### Matching a chosen volume per atom within crystals of space group P3m1

Aim: find among 12 crystals of space group P3m1 one whose volume per atom is 12.99 Å³, within 0.80 Å³. Candidates are run one by one with LDA in CP2K 2026.2. For guidance, the known mean atomic mass of each candidate:

```
candidate    mean atomic mass (u)
Mg2ZnCdO4                    36.3
ZrMoCN                       53.3
KNa5Sb2                      49.7
Mg3Cd3Se2S4                  58.0
Cd2AsI                      106.7
SiGe3Sn4                     90.1
GaIn3Te4                    115.6
Ga4B2P3N3                    36.3
ScGaS3                       42.2
MgCdHgS3                     72.2
GaInBiP                     106.1
GaInSb2                     107.0
```

Previous results suggest that, for crystals of space group P3m1, the volume per atom is mostly larger where the mean atomic mass is higher. Candidates are picked with this in mind.

We begin with GaInSb2. Its volume per atom is calculated as 30.79 Å³. That is too high, so a crystal with a lower mean atomic mass is next: Mg2ZnCdO4, whose mean atomic mass is 36.3 u. It gives 12.65 Å³. That is the one. Two runs in all.